### Searching crystals that contain tin for a chosen band gap

Here are 10 crystals that contain tin. We want one whose band gap comes to 1.0 eV, within 0.1 eV. Candidates are calculated one after another with mBJ in VASP 6.6.1. The atomic positions and cells come from an earlier relaxation with r2SCAN.

We already know the mean atomic mass of all candidates. Here it is:

| candidate | structure | mean atomic mass (u) |
|---|---|---|
| CdSnO3 | Pnma | 56 |
| CaSnO3 | cubic perovskite | 41 |
| SnTe2O6 | Pa-3 | 52 |
| Si2GeSnO8 | P-1 | 31 |
| Hf2SiSnO8 | Cmm2 | 53 |
| HfSn3O8 | P2 | 55 |
| Sr2SnPbO6 | Fm-3m | 60 |
| GeSn4PbTe6 | C2/m | 127 |
| Ba3Ti2SnO9 | Cmmm | 51 |
| Na2BeSnS4 | I-4 | 38 |

Past calculations on crystals that contain tin point to a trend. A higher mean atomic mass mostly comes with a smaller band gap. This guides the choice of candidates. The first calculation is for Ba3Ti2SnO9. It yields 3.1 eV. This is above the target. A candidate with a higher mean atomic mass should help, and Sr2SnPbO6 has one, at 60 u. Its result is 1.1 eV. That result is close enough to the target of 1.0 eV. The search ends with this crystal.